Goal: find the biaxial strain in the (0001) plane at which the in-plane stress of Ga2PN (P3m1) is −3.62 GPa, give or take 0.60 GPa. The calculations are done with PBE in VASP. The available settings are -3, -1.5, +1.5 and +3 %, and no others can be run.

We start at +3 % and get 5.70 GPa.

Running −1.5 % next gives −3.37 GPa. The choice of side comes from the fact that more stretching needs more tensile stress, and the value before it was too high. With that, the result is inside the tolerance and no further runs are needed.